Which of the crystals that contain titanium has the formation energy I am after

Target: a formation energy of -0.311 eV/atom, within 0.040 eV/atom, among 8 crystals that contain titanium. Calculations are rev-vdW-DF2 in Quantum ESPRESSO, one candidate per run. Known beforehand for all candidates: the mean atomic mass, as follows.

| candidate | structure | mean atomic mass (u) |
|---|---|---|
| TiNb2MoSe8 | Pmm2 | 80.1 |
| Hf3TiS8 | P2/m | 70.0 |
| Hf4TiSnS12 | P-1 | 70.3 |
| TiSn3SeS7 | P3m1 | 58.9 |
| TiMoS4 | P-6m2 | 45.3 |
| TiTaMo2Te8 | Pmm2 | 120.1 |
| Ti2PTe2 | R-3m | 76.4 |
| TiSiTe2 | Pmm2 | 82.8 |

From what I have seen before for crystals that contain titanium, the mean atomic mass and the formation energy tend to rise together. I pick candidates on that basis. For TiNb2MoSe8, the first candidate, the result is -0.827 eV/atom. Below target. Next candidate: TiTaMo2Te8, mean atomic mass 120.1 u, which is higher. It gives -0.321 eV/atom. Good enough: this crystal meets the target, and it took two runs.